The question was at which biaxial strain in the (0001) plane the volume per atom of Cd2HgF6 (P-3m1) comes to 13.692 Å³, within 0.020 Å³. I answered it by calculations with r2SCAN in VASP 6.6.1. As it stands, we can compute results at -3, -1.5, 0, +1.5 and +3 % and at no other settings.

The first run, at 0 %, gave 13.545 Å³.

It is known that stretching a crystal usually gives it more volume. As the value was too low, the next run used +1.5 %, and the result was 13.679 Å³. As this is within the tolerance, no further runs were needed. The search took two runs in total.